Dependence of the band gap of Si4SnC5 (P3m1) on biaxial strain in the (11-20) plane

The question is at which biaxial strain in the (11-20) plane the band gap of Si4SnC5 (P3m1) comes to 0.774 eV to within 0.006 eV. It is answered by calculations with SCAN in VASP. The crystal structures had been relaxed beforehand with PBE. The protocol allows calculations at 0, +0.5, +1 and +1.5 % and at no intermediate or further settings.

Run 1, at 0 %, gives 0.901 eV. The first run used an end setting of the range and its result was too high, so only settings on one side remain. The next is +0.5 %, which gives 0.859 eV. Drawing a straight line through the two latest results puts the target near +1.51 %, so the next run is at +1.5 %. It gives 0.778 eV. This is within the tolerance, and the search ends.